Our task is to locate the biaxial strain in the (001) plane that brings the density of Si2N2O (Cmc2_1) to 2.606 g/cm³, within 0.010 g/cm³, by means of PBE calculations in GPAW. Only the settings -2.4, -1.2, 0, +1.2 and +2.4 % may be used for runs. Intermediate values are not accessible.

The calculation at -1.2 %, our starting point, gives 2.768 g/cm³. As the value found so far is too high and stretching a crystal usually lowers its density, the search continues with 0 %. The result at this setting is 2.709 g/cm³. A straight line through the last two runs reaches the target at about +2.1 %. The nearest available setting is +2.4 %, which gives 2.605 g/cm³. The result therefore meets the target within the tolerance. In total, three runs were needed.